Lattice parameter a of Pd2Si (P-62m) as a function of share of Si replaced by Ge

The aim is to find the share of Si replaced by Ge at which Pd2Si (P-62m) has a lattice parameter a of 6.67 Å, within 0.01 Å. Method: PBEsol in the unnamed code. The available settings are 0, 33.3, 66.7 and 100 %, and no others can be run.

The first run, at 33.3 %, gives 6.55 Å. This falls short of the target. To find the direction, a second run is made at 0 %. The result is 6.48 Å. A straight line through the last two runs reaches the target at about 90 %. The nearest available setting is 100 %, which gives 6.67 Å. That result is close enough to 6.67 Å. The search stops after three runs.